The share of Cd replaced by Mg at which Cd6Te5Se (Cm) reaches a target lattice parameter c

The aim is to find the share of Cd replaced by Mg at which the lattice parameter c of Cd6Te5Se (Cm) reaches 7.372 Å, to within 0.007 Å. The lattice parameter c is calculated with PBEsol in VASP. Calculations are available only at the following settings: 0, 33.3, 50, 83.3 and 100 %.

The first run, at 100 %, gives 7.301 Å.

With the first value too low at an end of the available range, all remaining settings lie on one side of it. Next comes 83.3 %, at which the result is 7.326 Å.

The last two runs, joined by a straight line, point to about 53 %. The nearest setting that can be used is 50 %, giving 7.373 Å.

That is close enough to 7.372 Å, and no further runs are made. In total three runs were needed.